We have 11 crystals that contain germanium and want one whose mean nearest-neighbour distance is 2.459 Å, plus or minus 0.010 Å. One candidate at a time, we calculate it with PBEsol in VASP.

For each candidate the mean atomic mass is already available, as listed below.

```
candidate           mean atomic mass (u)
Ni5Pt3Si5Ge3 (Pm)                  77.31
HfTaSi2Ge2 (C2)                    93.48
Co3PtGe4 (Pm)                      82.80
Pt4Si3Ge (Cmc2_1)                 117.15
Si6GeC (Pm)                        31.64
Si3Ge5Pb2 (Imm2)                   86.18
Pd3Pt3Si2Ge (Amm2)                114.81
Si3Ge2SnC2 (Pm)                    46.53
Si13Ge (Cm)                        31.27
Ti2Ni2SiGe (P-4m2)                 52.31
Ti3V3Si2Ge (P-62m)                 47.25
```

We can lean on what is known for crystals that contain germanium. There, those with a higher mean atomic mass have mostly shown a larger mean nearest-neighbour distance, and this guides the choice. The first candidate is HfTaSi2Ge2, which gives 2.617 Å. Too high. We go to a lower mean atomic mass and take Ti2Ni2SiGe, whose mean atomic mass is 52.31 u. That gives 2.398 Å. The result is below the target, so we pick a crystal with a higher mean atomic mass, namely Ni5Pt3Si5Ge3 at 77.31 u, and get 2.341 Å. Against what the rule of thumb suggests, Ni5Pt3Si5Ge3 takes us further from the target, which shows the mean atomic mass isn't the whole story. Since that's too low, we look for a higher mean atomic mass. For Si3Ge5Pb2 the mean atomic mass is 86.18 u, and the result is 2.462 Å. So this crystal is the match, and the search ends after four runs.